Here is how I found the biaxial strain in the (11-20) plane at which MgSnN2 (R3m) has a mean nearest-neighbour distance of 2.0605 Å, to within 0.0008 Å. All runs were done with PET-MAD-S 1.6 in UPET 0.3.1. Runs are possible only at 0, +1, +2 and +3 %, so that is the set of settings to choose from.

The first run, at 0 %, gave 2.0444 Å. The value so far was too low, and since stretching a crystal usually moves its atoms apart, the next setting had to lie on the side that corrects this. I chose +1 %, which gave 2.0498 Å. From a linear estimate based on the last two runs, the target should lie near +3.0 %, so I went to the nearest available setting, +3 %, and got 2.0610 Å. Since this lies within the tolerance, the search was complete after three runs.